For Hf2SnO6 (P-3m1), we look for the pressure at which the lattice parameter c equals 8.77 Å within 0.01 Å. Each run uses PET-MAD-S 1.6+D3(BJ) in UPET. The setting must come from the list 0, 2.5, 5, 7.5 and 10 GPa, as these are the only values at which a run is possible.

The search opens with a run at 0 GPa. It yields 8.86 Å. So far the value is too high. Given that pressure usually shortens the lattice parameters, the search turns to 5 GPa, where the calculation yields 8.80 Å. The last two runs, joined by a straight line, point to roughly 7.5 GPa. We choose 7.5 GPa, the nearest available setting, and find 8.77 Å. After three runs, the setting 7.5 GPa yields 8.77 Å and so meets the target.